The question is which of 15 crystals of three elements has a volume per atom of 21.87 Å³, within 0.50 Å³. The volume per atom is calculated for one candidate at a time with LDA in SIESTA 5.4.2.

Already known for all candidates is the mean atomic mass. It appears in the table.

<table>
<tr><th>candidate</th><th>structure</th><th>mean atomic mass (u)</th></tr>
<tr><td>ZrNiSi2</td><td>Pmn2_1</td><td>52</td></tr>
<tr><td>CaSnO3</td><td>P4mm</td><td>41</td></tr>
<tr><td>CdCu3S4</td><td>P3m1</td><td>54</td></tr>
<tr><td>Zr2SeS3</td><td>P3m1</td><td>60</td></tr>
<tr><td>ZrInNi2</td><td>Heusler</td><td>81</td></tr>
<tr><td>WGeO5</td><td>Pmma</td><td>48</td></tr>
<tr><td>Mg3SnO4</td><td>Cm</td><td>32</td></tr>
<tr><td>NiPt3Te4</td><td>R3m</td><td>144</td></tr>
<tr><td>CdPbO3</td><td>R-3</td><td>74</td></tr>
<tr><td>InTlP2</td><td>R3m</td><td>95</td></tr>
<tr><td>Pt3IrSi4</td><td>Pm</td><td>111</td></tr>
<tr><td>Zn2AsBr</td><td>P3m1</td><td>71</td></tr>
<tr><td>Ti2CuAg</td><td>P4mm</td><td>67</td></tr>
<tr><td>Y3InN4</td><td>R-3m</td><td>55</td></tr>
<tr><td>Cd3BiAs</td><td>Cmme</td><td>124</td></tr>
</table>

For crystals of three elements, the mean atomic mass and the volume per atom tend to rise together. A higher mean atomic mass usually means a larger volume per atom. The search uses this pattern.

The search starts with CaSnO3. The result is 13.19 Å³. The value is too low. The search moves to a higher mean atomic mass. For ZrInNi2, with 81 u, the result is 14.71 Å³. A result that is too low calls for a higher mean atomic mass. The candidate Pt3IrSi4 has 111 u. It yields 14.48 Å³. The step to Pt3IrSi4 went the wrong way. The rule of thumb does not always hold. The mean atomic mass is one factor among others. A result that is too low calls for a higher mean atomic mass. The candidate NiPt3Te4 has 144 u. It yields 21.45 Å³. The crystal matches the target within the tolerance. No further candidates are needed.